This search asks which of 13 crystals that contain niobium reaches a mean nearest-neighbour distance of 2.637 Å, within 0.030 Å. The mean nearest-neighbour distance is computed for a single candidate at each step, with WC in GPAW. The candidates and their mean atomic mass, which is known in advance, are as follows.

| candidate | mean atomic mass (u) |
|---|---|
| K2TaNbO6 (Imm2) | 45 |
| Nb3Os (Pm-3n) | 117 |
| RbNbO3 (cubic perovskite) | 45 |
| TaNb (R-3m) | 137 |
| Nb2VC3 (P-3m1) | 45 |
| KNbO3 (P4mm) | 36 |
| NaNbO3 (P4mm) | 33 |
| TaNbS8 (P422) | 53 |
| TaNbC2 (P-6) | 74 |
| NbVN2 (Pmm2) | 43 |
| NbP (rock salt) | 62 |
| Nb2AlCu (Pmmm) | 69 |
| TaNbC2 (P-6m2) | 74 |

Earlier results for crystals that contain niobium show that those with a higher mean atomic mass mostly have a larger mean nearest-neighbour distance. We use this to guide the choice.

We start with TaNbC2 (P-6m2), whose mean nearest-neighbour distance comes out as 2.256 Å. The value falls short, so we look for a higher mean atomic mass. Nb3Os has 117 u and gives 2.632 Å. This crystal is the one we were looking for, and the search stops here.